# Search over share of Na replaced by Li for a wanted band gap of NaI (rock salt)

The aim of this search is to find the share of Na replaced by Li at which the band gap of NaI (rock salt) reaches 3.661 eV, within 0.040 eV. Each setting is checked by a calculation with PBEsol in FLEUR MaX-R8.1. No runs can be made between the listed settings, which are 0, 25, 75 and 100 %.

A first calculation at 100 % yields 4.305 eV. With the starting setting at the edge of what is available and its result above the target, the search can only proceed in one direction. It moves to 75 %, where the calculation returns 4.030 eV. From the last two points, a linear estimate places the target at roughly 41 %. The run at 25 %, the closest setting on offer, returns 3.684 eV. This meets the target within the allowed tolerance, and the search ends with three runs in total.